To find the biaxial strain in the (0001) plane at which SrGaGeH (P3m1) has a bulk modulus of 41.8 GPa, within 0.5 GPa, a series of PBEsol calculations was run in Quantum ESPRESSO 7.5. Only the settings 0, +1, +2 and +3 % were available for the runs.

A first calculation at 0 % returns 52.3 GPa. The opening run sat at one end of the available settings, and the value it produced was too high. The remaining candidates all lie on one side, so +1 % comes next. Its result is 48.5 GPa.

According to a straight line through the previous two runs, the target lies at about +2.8 %. At +3 %, the setting closest to this, the calculation gives 41.5 GPa. This meets the target of 41.8 GPa: at +3 %, the value is 41.5 GPa, reached after three runs.